The band gap is to be 1.982 eV, within 0.060 eV, for one of 9 sheets that contain silicon. Candidates are calculated singly with r2SCAN+D3(BJ), using VASP 6.6.1.

The candidates and their mean nearest-neighbour distances, as found in earlier calculations, are given in the table.

| candidate | form | mean nearest-neighbour distance (Å) |
|---|---|---|
| SiP | single layer | 2.2573 |
| Zn3SiSe | 3 layers | 2.4349 |
| InSiTe3 | single layer | 2.5688 |
| CrSiTe3 | 2 layers | 2.5204 |
| ScSiTe3 | 2 layers | 2.5562 |
| SiS2 | 2 layers | 2.1451 |
| Si3GeC2O4 | single layer | 1.7177 |
| SiSeS | single layer | 2.3681 |
| SiP2 | single layer | 2.2402 |

Earlier results for sheets that contain silicon show that those with a larger mean nearest-neighbour distance mostly have a smaller band gap. This guides the choice. We begin with Zn3SiSe, which gives 0.000 eV. The value is too low. Moving to a smaller mean nearest-neighbour distance, Si3GeC2O4 (1.7177 Å) gives 2.796 eV. Since the value exceeds the target, we choose a larger mean nearest-neighbour distance: SiP2 (2.2402 Å), which gives 1.734 eV. Linearly, the target corresponds to a mean nearest-neighbour distance of about 2.1182 Å. Among the remaining crystals, SiS2, with 2.1451 Å, is nearest. It gives 2.009 eV. The result agrees with the target of 1.982 eV within the tolerance, so this is the crystal sought.